Question: which of 15 crystals of four elements has an elastic constant C44 of 26.3 GPa, within 2.0 GPa? The elastic constant C44 is calculated with MACE-MPA-0 in MACE 0.3.16, one candidate at a time. From earlier calculations, the candidates have the following volumes per atom:

| candidate | volume per atom (Å³) |
|---|---|
| Li2NbBiO6 (R-3) | 11.9 |
| NbSi3Ge2C2 (P3m1) | 14.5 |
| Al3B2As3P2 (R3m) | 18.8 |
| TaNbCN (P4/mmm) | 11.1 |
| GaFeBi2O6 (R3) | 12.9 |
| Mg2ZnCdSe4 (I-42m) | 27.0 |
| CsBaI2Cl (P4/mmm) | 56.9 |
| KLaNb2O6 (P4/mmm) | 13.5 |
| ZrTa8AlC6 (P-6m2) | 13.1 |
| GaInSbN (R3m) | 22.2 |
| TaAlNiAg (F-43m) | 15.2 |
| TiCo3Ir3Mo (P-4m2) | 13.3 |
| LaTaGe2O8 (I-4m2) | 13.0 |
| CoCuSbAs (P3m1) | 16.5 |
| Zn6TeSe2S3 (P3m1) | 22.8 |

Guide: among crystals of four elements, earlier results link a larger volume per atom with a lower elastic constant C44 in most cases.

For TaAlNiAg, the first candidate, the elastic constant C44 is 59.4 GPa. Since the value is too high, the next candidate has a larger volume per atom: Mg2ZnCdSe4, with 27.0 Å³. Result: 26.1 GPa. That is the crystal we were looking for, found after two runs.